Using PBE+D3(BJ) in VASP, I searched for the biaxial strain in the (0001) plane at which the band gap of Ga3As2P (P3m1) equals 0.36 eV, within a tolerance of 0.01 eV. The calculations used crystal structures that had previously been relaxed with PBE. The calculations can only be carried out at 0, +0.5, +1 and +1.5 %, so the answer is limited to these settings.

A first run at 0 % gave a value of 0.52 eV. With the extreme setting of the first run giving too high a result, every remaining candidate lay on a single side of it. Of these, +0.5 % was tried next, and the calculation returned 0.48 eV. The value moved toward the target without reaching it. Continuing in the same direction, the run at +1 % gave 0.44 eV. The direction was right, though the step was too small. A run further on, at +1.5 %, gave 0.36 eV. With this result the target is met within the tolerance, after four runs.